Here the aim was an effective electron mass of 1.02 mₑ, within 0.04 mₑ, among 14 crystals that contain hafnium. Each candidate was calculated in turn at the optB88-vdW level in CP2K. All calculations were performed on structures relaxed beforehand with PBEsol. For each candidate, the table below lists the band gap from earlier calculations.

```
candidate    structure  band gap (eV)
HfSi4C5           P3m1            1.1
Zr3HfO8           Cmmm            3.4
HfO2          P4_2/nmc            4.8
ZrHfO4              Pc            3.8
HfO2            P2_1/c            4.0
HfSi5C6           P3m1            1.2
Hf4SeS7            R3m            0.5
Rb4HfSe4         P-43m            2.5
SrSc2HfO6         Imm2            3.9
ZrHfO4           I-4m2            4.2
HfSiC2          P6_3mc            1.1
Zr3HfO8          I-42m            4.3
ZrHfSi3GeN8         Pm            2.3
ZrHfO4          I4_1/a            4.4
```

For crystals that contain hafnium, earlier results indicate that the effective electron mass is mostly larger where the band gap is larger. This served as a guide in the search.

Starting with ZrHfO4 (Pc), we obtain an effective electron mass of 1.43 mₑ. With the value above the target, we turned to ZrHfSi3GeN8, whose band gap is smaller at 2.3 eV, giving 1.01 mₑ. Since its value matches the target of 1.02 mₑ within the tolerance, this crystal is the one that was looked for.